The aim is to find the biaxial strain in the (11-20) plane that gives LiO (P6_3/mmc) a mean nearest-neighbour distance of 1.7913 Å, to within 0.0008 Å. Runs with PBEsol in VASP 6.6.1 settle the question. Runs are available only at the following settings: -1, 0, +1 and +2 %.

A first run at 0 % yields 1.7871 Å.

At this point the value is too low. We know that stretching a crystal usually moves its atoms apart. Following that, the next choice is +1 %, and the result is 1.7898 Å.

The last two runs, joined by a straight line, give an estimate of about +1.6 %. The next run therefore goes to +2 %, the nearest available setting, giving 1.7918 Å.

This result is close enough to the target of 1.7913 Å, and the search stops after three runs.